Selecting among crystals that contain sulfur by minimum direct gap

We search 16 crystals that contain sulfur for one with a minimum direct gap of 3.503 eV. A deviation of up to 0.090 eV is accepted. Each candidate is calculated in turn with HSE06@PBE in GPAW. Before these calculations, the structures were relaxed with another method. That method was PBEsol.

The mean atomic mass of all candidates is already available. It is listed below.

| candidate | mean atomic mass (u) |
|---|---|
| ZnHgS2 (P6_3mc) | 82.5 |
| GeSnSeS3 (P1) | 61.1 |
| Al3GaS6 (Cm) | 34.3 |
| Mg3Zn3SeS5 (P3m1) | 42.4 |
| CdPb5S6 (C2/m) | 111.7 |
| ZrSn3S8 (R-3m) | 58.7 |
| Sr2SeSO6 (Pm) | 38.2 |
| LiPt2S3 (R-3m) | 82.2 |
| Mg2SeS (P4/mmm) | 39.9 |
| BeCd2SeS2 (Imm2) | 62.8 |
| CdS (rock salt) | 72.2 |
| Be4SeS3 (P-43m) | 26.4 |
| Zn3Cd3Te5S (Cm) | 100.3 |
| Mg3ZnS4 (Pm-3m) | 33.3 |
| CdPbSeS (P3m1) | 107.7 |
| RbKS3 (Cmc2_1) | 44.1 |

For crystals that contain sulfur, earlier results link mean atomic mass and minimum direct gap. When the mean atomic mass is higher, the minimum direct gap is mostly smaller. This guides the search. The first candidate is Al3GaS6. Its minimum direct gap comes out at 2.844 eV. This is below the target. A lower mean atomic mass should help. Be4SeS3 has a mean atomic mass of 26.4 u, and its result is 3.531 eV. The result lies within the tolerance. So this is the crystal sought.